**Finding the thickness of a film with (11-20) faces that gives InAlN2 (R3m) the surface energy we want**

We want to find the thickness of a film with (11-20) faces at which InAlN2 (R3m) has a surface energy of 1.50 J/m², give or take 0.01 J/m². To get there, we run MACE-MPA-0 in MACE. The runs are limited to 5, 6.7, 8.3 and 10 Å, with nothing in between.

Starting at 6.7 Å, we get 1.34 J/m².

We're under the target. To see which way things go, we try 8.3 Å, and that gives 1.33 J/m².

That step took us further off, so we switch sides and try 5 Å. It gives 1.50 J/m².

This result meets the target within the tolerance, and with three runs made, we're finished.